### The strain along [0001] under uniaxial stress at which Zr3Hf4N7 (R-3m) has the wanted uniaxial stress

The question is which strain along [0001] under uniaxial stress gives Zr3Hf4N7 (R-3m) a uniaxial stress of −3.27 GPa, to within 0.30 GPa. I answered it with PBEsol calculations in VASP 6.6.1. Runs are only available at -1, -0.5, +0.5 and +1 %.

I started at +1 % and got 3.40 GPa. The value is too high, and since more stretching needs more tensile stress, the next run uses −0.5 %. It gives −1.71 GPa. A linear estimate from the last two runs points to about −0.96 %, so I ran the nearest setting, −1 %: −3.42 GPa. That is within the tolerance, so the search stops here.